At which strain along [100] under uniaxial stress does the density of W3MoTe6S2 (Pm) come to 8.51 g/cm³, within 0.01 g/cm³? This is determined from r2SCAN+D3(BJ) calculations carried out in VASP 6.6.1. Calculations can be carried out only at -3.6, -2.4, -1.2 and 0 %.

Starting at 0 %, the calculation returns 8.41 g/cm³. The current value is too low. It is known that stretching a crystal usually lowers its density. The search therefore moves to -1.2 %, which yields 8.45 g/cm³. The change was in the right direction but insufficient, so the next run is made further on, at -3.6 %. It yields 8.51 g/cm³. With this result inside the tolerance, the search ends.